Finding the pressure at which Ga4CdNiBi4 (C222) reaches a set lattice parameter c

This search finds the pressure that gives Ga4CdNiBi4 (C222) a lattice parameter c of 6.093 Å, within 0.008 Å. Each run is a PBEsol calculation in CP2K 2026.2. The accessible settings are limited to 0, 1.5, 3 and 4.5 GPa.

Run one, at 0 GPa: 6.211 Å. The current value is too high, and pressure usually shortens the lattice parameters. This points to 1.5 GPa as the next setting. It gives 6.153 Å. Drawing a straight line through the last two points puts the target near 3.1 GPa. At 3 GPa, the nearest available setting, the value is 6.097 Å. That result meets the target of 6.093 Å within the tolerance. The search stops after three runs.